# Picking a crystal from crystals of space group P1 that contain oxygen by its band gap

Among 12 crystals of space group P1 that contain oxygen, the search looks for one whose band gap comes to 5.5 eV, give or take 0.1 eV, calculating candidates one by one with r2SCAN+rVV10 in VASP 6.6.1. These calculations started from structures already relaxed with r2SCAN. The mean atomic mass of all candidates is already available and is shown below.

| candidate | mean atomic mass (u) |
|---|---|
| Mg2Zn5CdO8 | 38 |
| SiGeSnO6 | 35 |
| La2B4BrClO8 | 35 |
| Li8Se3SO16 | 21 |
| Al3InP2O10 | 26 |
| AlIn3P2O10 | 37 |
| Zr3HfO8 | 48 |
| Li4AlGa3O8 | 24 |
| AlInPO5 | 32 |
| Li4Al3GaO8 | 19 |
| Li8SeS3O16 | 17 |
| Zr2HfTiO8 | 45 |

In earlier calculations on crystals of space group P1 that contain oxygen, a higher mean atomic mass has mostly been accompanied by a smaller band gap, which gives the search a sensible direction.

The calculation begins with Zr3HfO8 and returns 4.4 eV.

Being too low, the result points towards a lower mean atomic mass, so Mg2Zn5CdO8 is tried next. Its mean atomic mass is 38 u, and it yields 1.5 eV.

Contrary to the rule of thumb, Mg2Zn5CdO8 lands further from the target, a reminder that the mean atomic mass does not tell the whole story. The search continues from here. Being too low, the result points towards a lower mean atomic mass, so Li8SeS3O16 is tried next. Its mean atomic mass is 17 u, and it yields 5.5 eV.

That falls inside the tolerance, so this is the crystal the search set out to find.